# Solving for the pressure at which ZnS (wurtzite) reaches a target entropy at 298 K

At which pressure does the entropy at 298 K of ZnS (wurtzite) come to 27.95 J/(K·mol of atoms), within 0.07 J/(K·mol of atoms)? We answer this with PET-OMAD-S calculations in UPET 0.3.1. We can run the calculation at 0, 2.5, 5 and 10 GPa, and at no other setting.

We start at 0 GPa. The result is 29.36 J/(K·mol of atoms). An extreme setting was tried first. The value there is too high. Only one direction is left open. Setting 2.5 GPa is run next. It yields 28.77 J/(K·mol of atoms). A straight line through the last two runs reaches the target at about 6.0 GPa. The nearest available setting is 5 GPa. It gives 28.40 J/(K·mol of atoms). From the last two runs, a straight line gives about 8.0 GPa. We take 10 GPa, the nearest setting. It returns 27.92 J/(K·mol of atoms). The target of 27.95 J/(K·mol of atoms) is met within the tolerance. The search stops here.